The task is to find a crystal with a band gap of 5.427 eV, within 0.200 eV, among 14 crystals that contain hafnium. Calculations run one by one with HSE06 in the unnamed plane-wave code. The crystal structures were relaxed beforehand with PBEsol. Known mean atomic mass of each candidate:

```
candidate,mean atomic mass (u)
Sr2ZrHfO6 (Fm-3m),54
HfCrN2 (P-6m2),65
HfSi3O8 (P3m1),33
Hf2GeSnO8 (Imm2),56
HfRu2PbO6 (P4/mmm),68
ZrHfMo2N4 (P2/m),65
ZrHfTi2O8 (C222),41
ZrHfSi2O8 (C222),38
Sr2HfRuO6 (P4/mmm),55
BaSrHfTiO6 (P4/nmm),55
KEuHfWO6 (F-43m),65
Hf3TiO8 (I-42m),59
HfWO5 (I4mm),63
HfTiO4 (P2_1/m),48
```

Earlier results for crystals that contain hafnium show a trend. Those with a higher mean atomic mass mostly have a smaller band gap. This guides the choice of the next candidate.

The search starts with Hf3TiO8, which gives 5.112 eV. The value is too low, so the search moves to a lower mean atomic mass. Hf2GeSnO8 has 56 u, and its result is 3.756 eV. Unexpected: Hf2GeSnO8 ends up further from the target. The mean atomic mass is not the whole story. The search continues. Since the value is too low, the search turns to a lower mean atomic mass, choosing HfTiO4 (48 u). It gives 5.232 eV. This is the crystal that was looked for. The search ends here.